The question is which pressure brings the volume per atom of BaO (NiAs type) to 17.4 Å³, with a tolerance of 0.1 Å³. It is answered with LDA calculations in SIESTA. Results can be obtained for 0, 4, 8, 12 and 16 GPa, and for no setting in between or beyond.

Starting at 0 GPa, the result is 19.5 Å³.
The value so far is too high. Since pressure lowers the volume per atom, the next setting is 8 GPa, which gives 18.0 Å³.
The linear estimate from the last two runs is about 11.2 GPa. The closest setting that can be run is 12 GPa, and it gives 17.5 Å³.
This meets the target within the tolerance. The search ends after three runs.